Finding a crystal with a wanted change in volume per atom among barium-doped crystals

The question is which of 12 barium-doped crystals has a change in volume per atom of 2.2 %, within 0.1 %. We calculate the change in volume per atom with PET-OMat-S in UPET 0.3.1, one candidate at a time.

Below are the values of distance to the site's neighbours for all candidates, as obtained in earlier calculations.

| candidate | crystal structure | defect | mean distance to neighbours (Å) |
|---|---|---|---|
| LaPt5 | P6/mmm | Ba-doped, cell of 36 atoms | 3.4329 |
| Sr3HfTi2O9 | P4/mmm | Ba-doped, cell of 30 atoms | 2.8553 |
| Rb2Ca2SbAs | P4mm | Ba-doped, +1.5% biaxial strain in the (001) plane, cell of 24 atoms | 4.0814 |
| LaAgO2 | R-3m | Ba-doped, cell of 28 atoms | 2.6858 |
| ThAu | Cmcm | Ba-doped, cell of 24 atoms | 3.3005 |
| Na2PS3 | C2/m | Ba-doped, cell of 36 atoms | 3.1224 |
| La2TiZnO6 | R-3 | Ba-doped, cell of 30 atoms | 2.6473 |
| SrPd5 | P6/mmm | Ba-doped, cell of 36 atoms | 3.4294 |
| LaCeRu4 | F-43m | Ba-doped, cell of 24 atoms | 3.3093 |
| La5YO9 | P3m1 | Ba-doped, cell of 45 atoms | 2.5936 |
| CeCo2Si2 | I4/mmm | Ba-doped, cell of 25 atoms | 3.1766 |
| LuF3 | P-3m1 | Ba-doped, cell of 36 atoms | 2.5541 |

For barium-doped crystals, previous results suggest that the distance to the site's neighbours and the change in volume per atom tend to move in opposite directions: a larger distance to the site's neighbours mostly means a smaller change in volume per atom. The search makes use of this.

A first run for Ba-doped SrPd5 yields 0.7 %. This falls short of the target. A candidate with a smaller distance to the site's neighbours is needed, and Ba-doped Na2PS3, with a distance to the site's neighbours of 3.1224 Å, gives 3.6 %. The last two results define a straight line that reaches the target at a distance to the site's neighbours of about 3.2706 Å. Among those left, Ba-doped ThAu is closest (3.3005 Å), and its result is 2.2 %. With this value inside the tolerance, the search is complete and this crystal is the answer.